Here the task is to find the pressure that brings the lattice parameter a of NaAuC2N2 (R-3) to 5.878 Å, with a tolerance of 0.030 Å. The runs are done with PBEsol in VASP. Runs are possible at 0, 2.5, 5 and 7.5 GPa, and at no other settings.

Starting at 7.5 GPa, I find 5.829 Å. So far the result is too low, and I know that pressure usually shortens the lattice parameters. That points me to 5 GPa. It gives 5.955 Å. The target 5.878 Å lies between the results for 5 GPa and 7.5 GPa, which are neighbouring settings, but neither is close enough. The nearer of the two is 7.5 GPa, with 5.829 Å. A straight line between them would reach the target at about 6.5 GPa.